The aim was a mean nearest-neighbour distance of 2.429 Å for Al2SbP (R3m), within 0.002 Å, by adjusting the biaxial strain in the (0001) plane. All runs were r2SCAN+rVV10 calculations in VASP 6.6.1. We can run at -2, -1, 0, +1 and +2 %, but not at anything in between or beyond those.

The first run, at 0 %, gave 2.447 Å.

Because stretching a crystal usually moves its atoms apart, a value that is too high tells you which side of the range to search. I therefore went to -1 % and got 2.438 Å.

A straight line through the last two runs reaches the target at about -2.0 %. The nearest available setting is -2 %, which gave 2.430 Å.

That falls within the tolerance, so no further runs were needed.